Setting the share of Au replaced by Pt so that Au (fcc) has the required density

We seek the share of Au replaced by Pt at which Au (fcc) has a density of 20.170 g/cm³ (tolerance 0.100 g/cm³). The density is calculated with PBE, using VASP. The runs are restricted to 0, 25, 50, 75 and 100 %, and no other settings are available.

Run 1 at 25 %: 18.843 g/cm³.

The value is below the target. With a single run the direction is unknown, so we try 50 %, which gives 19.498 g/cm³.

A linear estimate from the last two runs puts the target near 76 %. We take the closest setting, 75 %, and obtain 20.123 g/cm³.

This falls within the tolerance, which ends the search.